Which of 15 crystals of space group I-4m2 has an effective hole mass of 2.459 mₑ, to within 0.100 mₑ? The effective hole mass is calculated with r2SCAN in GPAW, one candidate at a time.

Earlier calculations give the minimum direct gap of each candidate, as listed below.

\begin{tabular}{lr}
\hline
candidate & minimum direct gap (eV) \\
\hline
YTaSiGeO8 & 4.05 \\
Ga2CuAsS2 & 0.37 \\
AlGa2AsP2 & 1.83 \\
LuNbSiGeO8 & 3.48 \\
AlIn2Sb2P & 0.65 \\
Hf2SiGeO8 & 5.70 \\
ScNbSi2O8 & 3.55 \\
AlIn2As2P & 1.11 \\
YNbO4 & 2.84 \\
LuSc2AlN4 & 0.65 \\
Al2GaAs2P & 1.84 \\
KAlF4 & 7.54 \\
AlIn2SbP2 & 0.83 \\
ScNbO4 & 2.79 \\
Lu2H2C & 1.65 \\
\hline
\end{tabular}

Among crystals of space group I-4m2, a larger minimum direct gap has mostly gone with a larger effective hole mass in earlier results. The search uses this as a guide, within crystals of space group I-4m2.

The search starts with YTaSiGeO8, whose effective hole mass comes out at 2.582 mₑ.

Above the target, so the search moves to a smaller minimum direct gap. ScNbSi2O8, with 3.55 eV, gives 2.429 mₑ.

The answer is ScNbSi2O8, at 2.429 mₑ. Two runs were needed.